We want the pressure at which the mean nearest-neighbour distance of SiC (P3m1) reaches 1.8713 Å, within 0.0020 Å, and we find it with r2SCAN calculations in VASP. We can only run calculations at 0, 5, 10 and 15 GPa, so those are the settings we have to work with.

At 0 GPa, our first calculation gives 1.8843 Å. Right now we are too high. Here the physics helps: pressure usually brings the atoms closer together. That points us to 10 GPa, which gives 1.8590 Å. If we draw a straight line through the last two points, it reaches the target near 5.1 GPa. We run the closest available setting, 5 GPa, and get 1.8711 Å. We now hit 1.8713 Å within the tolerance, which finishes the search after three runs.